Dependence of the density of GaPO4 (P3_121) on share of P replaced by As

For GaPO4 (P3_121), the share of P replaced by As is sought at which the density equals 3.5 g/cm³ within 0.1 g/cm³. All runs use PBEsol in the unnamed code. The data cover the settings 0, 33.3, 66.7 and 100 % and no others.

Starting at 66.7 % yields 4.0 g/cm³. Too high, and with only one point the trend is unknown. A run at 0 % gives 3.5 g/cm³. Here the result is close enough to 3.5 g/cm³ to fall within the tolerance, which ends the search.